### Locating a wanted maximum zone-centre phonon frequency without LO shift among crystals of space group Pm-3m

The search covers 14 crystals of space group Pm-3m and seeks a maximum zone-centre phonon frequency without LO shift of 476.7 cm⁻¹, within 10.0 cm⁻¹, using PBE in CP2K for one candidate after another.

Earlier calculations provide the bulk modulus of every candidate. The table shows these values.

```json
[
  {"candidate": "RhRu3N", "bulk modulus (GPa)": 281},
  {"candidate": "Sc3InN", "bulk modulus (GPa)": 104},
  {"candidate": "Sc3AlSi", "bulk modulus (GPa)": 61},
  {"candidate": "Sc3CdC", "bulk modulus (GPa)": 93},
  {"candidate": "Sc3AlGe", "bulk modulus (GPa)": 59},
  {"candidate": "Ti3AlGe", "bulk modulus (GPa)": 90},
  {"candidate": "ZrHf3N4", "bulk modulus (GPa)": 268},
  {"candidate": "Al3RhN", "bulk modulus (GPa)": 163},
  {"candidate": "Sc3TlN", "bulk modulus (GPa)": 105},
  {"candidate": "TaMo3C4", "bulk modulus (GPa)": 330},
  {"candidate": "Sc3AlC", "bulk modulus (GPa)": 102},
  {"candidate": "Pb4SeS3", "bulk modulus (GPa)": 51},
  {"candidate": "Ta3NbC4", "bulk modulus (GPa)": 321},
  {"candidate": "TaV3C4", "bulk modulus (GPa)": 307}
]
```

For crystals of space group Pm-3m, earlier results link a higher bulk modulus to a higher maximum zone-centre phonon frequency without LO shift in most cases. The choice of the next candidate follows this trend.

The search starts with Pb4SeS3, whose maximum zone-centre phonon frequency without LO shift comes out at 107.3 cm⁻¹. The result falls short of the target. The search moves to a higher bulk modulus and takes TaMo3C4 (330 GPa), which gives 587.2 cm⁻¹. The last two results, joined by a straight line, point to a bulk modulus of about 266 GPa. ZrHf3N4 (268 GPa) lies nearest and gives 527.8 cm⁻¹. The value is too high, so Al3RhN, with a lower bulk modulus of 163 GPa, comes next and gives 573.0 cm⁻¹. The result for Al3RhN moves away from the target, against the rule of thumb, so the bulk modulus does not settle the matter alone. Since the value lies above the target, the search picks Ti3AlGe, whose bulk modulus of 90 GPa is lower. It gives 481.0 cm⁻¹. With this match, the search concludes after five runs.